We search 9 crystals of space group P-3m1 for a formation energy of -0.990 eV/atom, allowing 0.070 eV/atom. One candidate at a time is calculated with PBEsol in VASP. Previous calculations supply the mean nearest-neighbour distance for all candidates. They are collected in the following table.

\begin{tabular}{lr}
\hline
candidate & mean nearest-neighbour distance (Å) \\
\hline
Li5AgCl6 & 2.55 \\
Ta2N3 & 1.85 \\
Sc5RuN6 & 2.20 \\
Lu2MgC2 & 2.43 \\
GaInAg2O4 & 2.07 \\
Pt3SnTe8 & 2.73 \\
Cs4CuIrC4 & 2.21 \\
SiGeO4 & 1.65 \\
CrAuTe2 & 2.79 \\
\hline
\end{tabular}

For crystals of space group P-3m1, earlier results link mean nearest-neighbour distance and formation energy: where the mean nearest-neighbour distance is larger, the formation energy is mostly higher. This trend guides the choice.

For the first candidate, SiGeO4, the result is -2.195 eV/atom. Too low, so we move to a larger mean nearest-neighbour distance. For Cs4CuIrC4, with 2.21 Å, the result is 0.208 eV/atom. A straight line through the last two results puts the target at a mean nearest-neighbour distance of about 1.93 Å. Of the remaining candidates, Ta2N3 comes nearest, at 1.85 Å, and gives -0.976 eV/atom. Its value matches the target of -0.990 eV/atom within the tolerance, so this is the crystal we were looking for.